## Finding the biaxial strain in the (0001) plane that gives WMoSe4 (P-3m1) the wanted minimum direct gap

At which biaxial strain in the (0001) plane does WMoSe4 (P-3m1) have a minimum direct gap of 1.08 eV? We accept a deviation of 0.02 eV. The calculations use GFN1-xTB in tblite 0.8.0. Pick the setting from this list: 0, +1.5, +3 and +4.5 %. Other values cannot be run.

The first run is at 0 %. It gives 1.23 eV. The first setting was at the edge of the range. Its result is too high. The remaining settings all lie on one side of it. Next comes +1.5 %, which gives 1.09 eV. The result is within the tolerance. The search is done.